Searching crystals that contain selenium for a wanted formation energy

We looked for a crystal with a formation energy of -0.7314 eV/atom, give or take 0.0400 eV/atom, among 11 crystals that contain selenium. Candidates were calculated one by one with PET-MAD-S 1.6 in UPET.

For each candidate, the mean atomic mass is already available:

| candidate | structure | mean atomic mass (u) |
|---|---|---|
| MgZn7Se2S6 | P3m1 | 52.0 |
| Mg3Hg2Se5 | I-4m2 | 86.9 |
| Mg4TeSe3 | P3m1 | 57.7 |
| ZrSe2 | P2_1/c | 83.1 |
| Cd6SeS5 | P3m1 | 76.1 |
| Ge2SnTe2Se | P3m1 | 99.7 |
| CsLiNb2Se6 | R32 | 79.9 |
| Sn2SeS | R-3m | 87.1 |
| Cd4PbSe5 | Imm2 | 105.2 |
| Cd4SeS3 | R-3m | 78.1 |
| BeCd2SeS2 | Imm2 | 62.8 |

For crystals that contain selenium, earlier results point to a rule: a higher mean atomic mass usually means a higher formation energy. That guides the choice of candidates.

First up is MgZn7Se2S6. Its formation energy comes out at -1.0542 eV/atom. That is too low, so next comes a crystal with a higher mean atomic mass: BeCd2SeS2, at 62.8 u. It gives -0.8943 eV/atom. Going by a linear estimate through the last two results, the target needs a mean atomic mass of about 73.8 u. Next is Cd6SeS5, closest at 76.1 u, which gives -0.8142 eV/atom. A linear estimate from the last two results points to a mean atomic mass of about 89.8 u. The closest remaining candidate is Sn2SeS, at 87.1 u, and it gives -0.4175 eV/atom. The last two results, joined by a straight line, point to a mean atomic mass near 78.4 u. Of the remaining crystals, Cd4SeS3 fits best (78.1 u). Its result is -0.7253 eV/atom. This crystal is the one we were after, and the search ends.